# Biaxial strain in the (100) plane needed for the target mean nearest-neighbour distance of Mg2VGaP4 (I-4)

We look for the biaxial strain in the (100) plane at which Mg2VGaP4 (I-4) has a mean nearest-neighbour distance of 2.343 Å, within 0.001 Å. All runs use PBEsol in the unnamed code. Runs are possible only at -1, 0, +1 and +2 %.

Starting at 0 % gives 2.337 Å. It is known that stretching a crystal usually moves its atoms apart. With the value too low, the next setting is +2 %, and it gives 2.343 Å. The result meets the target of 2.343 Å within tolerance, and the search is complete.